Which of 10 antimony-doped crystals has a maximum gap near the Fermi level of 1.363 eV, within 0.050 eV? To find out, the maximum gap near the Fermi level is calculated with PBE in VASP for one candidate at a time.

As a starting point, the distance to the site's neighbours of each candidate is taken from earlier calculations and shown in the table.

```
candidate  crystal structure                      defect  mean distance to neighbours (Å)
Mg2SeS                  P3m1  Sb-doped, cell of 36 atoms                            2.770
LaCuSO                P4/nmm  Sb-doped, cell of 32 atoms                            2.584
MgO                    Pm-3n  Sb-doped, cell of 24 atoms                            2.280
Si3N4                   P31c  Sb-doped, cell of 28 atoms                            2.045
CaBi2O4                 Imma  Sb-doped, cell of 28 atoms                            2.220
ZnO                rock salt  Sb-doped, cell of 54 atoms                            2.283
Zn6TeS5                 P3m1  Sb-doped, cell of 36 atoms                            2.797
ZrO2                P4_2/nmc  Sb-doped, cell of 24 atoms                            2.103
HfGeO4                I4_1/a  Sb-doped, cell of 24 atoms                            2.023
SiGeSnN4                  Pm  Sb-doped, cell of 28 atoms                            2.051
```

Among antimony-doped crystals, a larger distance to the site's neighbours has mostly gone together with a smaller maximum gap near the Fermi level in earlier results, and the search makes use of this.

The search starts with Sb-doped MgO. Its maximum gap near the Fermi level is 1.747 eV. This is too high, so a crystal with a larger distance to the site's neighbours comes next: Sb-doped LaCuSO, with 2.584 Å. It gives 1.379 eV. That matches the target of 1.363 eV within the tolerance, so this is the crystal that was looked for.